Which pressure gives MgSnO2 (P4mm) a lattice parameter a of 3.8453 Å, to within 0.0020 Å? PBE+D3(BJ) runs in ABINIT 10.8.3 settle this. Runs are possible only at the following settings: 0, 1, 2 and 4 GPa.

Starting at 0 GPa, the result is 3.8684 Å. So far the value is too high, and pressure usually shortens the lattice parameters. Hence the next run uses 1 GPa. Result: 3.8559 Å. By a straight line through the last two points, the target lies at about 1.8 GPa. 2 GPa is nearest and gives 3.8463 Å. This lies within the tolerance of the target, so no further run is needed. Total: three runs.